# Finding the biaxial strain in the (001) plane that gives ZrO2 (P4_2/nmc) the wanted minimum direct gap

Question: at which biaxial strain in the (001) plane does ZrO2 (P4_2/nmc) reach a minimum direct gap of 3.5 eV, to within 0.1 eV? The answer comes from PBE calculations run in FLEUR. Runs exist for 0, +1.2, +2.4 and +3.6 % and for no other settings.

The first run, at 0 %, gives 4.1 eV. An extreme setting was tried first. The value there is too high. Only one direction is left open. Setting +2.4 % is run next. It yields 3.7 eV. From the last two runs, a linear estimate gives roughly +3.6 %. The next run is at +3.6 %, the nearest available, and gives 3.4 eV. This is close enough to the target of 3.5 eV, and the search ends after three runs.